The biaxial strain in the (111) plane at which Ba2YNbO6 (Fm-3m) has the wanted volume per atom

Goal: find the biaxial strain in the (111) plane at which Ba2YNbO6 (Fm-3m) has a volume per atom of 15.051 Å³ (±0.010 Å³). All runs used r2SCAN in the unnamed code. Runs are only available at -0.5, 0, +0.5 and +1 %.

I started at 0 % and got 15.138 Å³.

Since stretching a crystal usually gives it more volume and the value so far is too high, −0.5 % is the next setting to try. It gives 15.050 Å³.

Close enough to 15.051 Å³, so that ends the search after two runs.